Among 11 crystals that contain potassium, which one reaches a volume per atom of 24.28 Å³, within 0.80 Å³? Candidates are calculated one by one with MACE-MPA-0 in MACE 0.3.16.

For all candidates, the mean atomic mass is known beforehand:

| candidate | mean atomic mass (u) |
|---|---|
| KLi2AuO2 (Ama2) | 47 |
| KPb3 (Cu3Au type) | 165 |
| K4BiAsO5 (Amm2) | 47 |
| KLaBi (I4/mmm) | 129 |
| K2PtC2 (P-3m1) | 59 |
| K2YAgBr6 (Fm-3m) | 75 |
| Rb2KScH6 (Fm-3m) | 26 |
| K2ZrAl2O6 (R-3m) | 29 |
| KTi2AlO6 (Amm2) | 26 |
| K2TaBiO6 (P4/mmm) | 56 |
| KLaHf2S6 (P4/mmm) | 73 |

Going by earlier results for crystals that contain potassium, those with a higher mean atomic mass mostly have a larger volume per atom. This guides which one to try.

First up is Rb2KScH6, which gives 19.46 Å³. The value falls short, so the choice falls on KLi2AuO2, which has a higher mean atomic mass of 47 u. It gives 15.60 Å³. Here KLi2AuO2 breaks the rule of thumb, moving away from the target, so more than mean atomic mass matters. With the last result too low, K2YAgBr6 follows (mean atomic mass 75 u, which is higher), and it gives 36.03 Å³. From a linear estimate, the target should be near a mean atomic mass of 59 u. Among the remaining crystals, K2PtC2 (59 u) is closest and gives 24.35 Å³. Close enough: this is the crystal that was wanted.